The task is to find, among 11 crystals of space group I4/mmm, a crystal whose effective electron mass is 0.43 mₑ within 0.03 mₑ. We use PBEsol in VASP and calculate one candidate after the other.

From earlier calculations we already know the band gap of every candidate. Here they are:

```
candidate	band gap (eV)
Ca5S4O	2.02
Rb4HCl3	3.32
NaLi4F5	7.84
Zr2Hf3O10	3.43
Ca4Sb2O	0.80
Sr4Sb2O	0.86
Rb2CdCl4	3.15
Mg4PbS5	0.48
Li2Ag2I2O	0.78
Ba4Sb2O	0.50
Sc2Al2InN5	0.71
```

To choose the next candidate, we use a trend seen in earlier results for crystals of space group I4/mmm: those with a larger band gap mostly have a larger effective electron mass. Starting with Ca4Sb2O, we get an effective electron mass of 0.20 mₑ. Since we are below the target, we move to a larger band gap and try Rb2CdCl4, with a band gap of 3.15 eV. This gives 0.48 mₑ. Too high. Next is Ca5S4O, whose band gap is smaller, at 2.02 eV. Its result is 0.43 mₑ. This is within the tolerance, so this crystal is the one we were looking for.